# Selecting from crystals that contain gallium by minimum direct gap

Goal: among 10 crystals that contain gallium, a crystal with a minimum direct gap of 3.86 eV (within 0.10 eV). Each candidate was run singly with r2SCAN+D3(BJ)-ATM in the unnamed plane-wave code. The calculations started from structures already relaxed with r2SCAN. Known beforehand, the mean atomic mass of each candidate is listed below.

```
candidate   structure  mean atomic mass (u)
AlGaIn2P4          Cm                    56
Al3Ga4Sb7         R3m                    87
ScGaSiGeO7         P1                    30
Ga2O3            C2/m                    37
AlGa2AsP2        P3m1                    51
Al2Ga2As3P      P-4m2                    56
Ga2O3            R-3c                    37
GaInS3            R3c                    56
AlGa4As5          R3m                    68
Ga2SiGeO7          Cm                    32
```

The next candidate was chosen using earlier results for crystals that contain gallium, in which a higher mean atomic mass mostly came with a smaller minimum direct gap.

The first crystal calculated was ScGaSiGeO7, with a result of 4.66 eV.

The last result was above the target. Next was Ga2O3 (R-3c), chosen for its higher mean atomic mass of 37 u, and it gave 3.81 eV.

Its result lay within the tolerance, so this was the crystal looked for. The search ended after two runs.